### Looking through crystals that contain germanium for a target effective electron mass

I looked for a crystal with an effective electron mass of 0.32 mₑ, within 0.01 mₑ, among 12 crystals that contain germanium, working through them one at a time with PBEsol in GPAW 26.7.0. The crystal structures themselves had been relaxed beforehand with PBE. For each candidate, the band gap is known from earlier calculations. Here they are:

```
candidate,structure,band gap (eV)
SiGeO4,Pmmm,2.56
MgZnSiGeO6,R3,3.29
SiGe2Sn3N8,Pm,0.80
Si7Ge,I-42m,0.40
SiGeSn2O8,Cmmm,1.04
GePbCl4,Pmn2_1,2.72
Ge3SnO8,Cmmm,0.55
MgCdGe2O6,R3,2.13
GeSnO3,C2/c,1.28
Si3GeO8,P2/m,3.48
Si3Ge3N8,P-6,2.99
Mg2SiGeO6,R3,4.24
```

Among crystals that contain germanium, a larger band gap has mostly gone with a larger effective electron mass in earlier results, which helped decide which candidate to try.

To begin with I took Mg2SiGeO6, which gave 0.38 mₑ.

That is too high, so next I took a crystal with a smaller band gap: Si3GeO8, whose band gap is 3.48 eV. It gave 0.44 mₑ.

The result for Si3GeO8 moved away from the target, against the rule of thumb, so the band gap is clearly not all that counts. I carried on with the search from there. To bring the value down, the next candidate needed a smaller band gap, so I took SiGeO4 (2.56 eV), which gave 0.33 mₑ.

That makes this crystal the one being looked for, and the search stops here.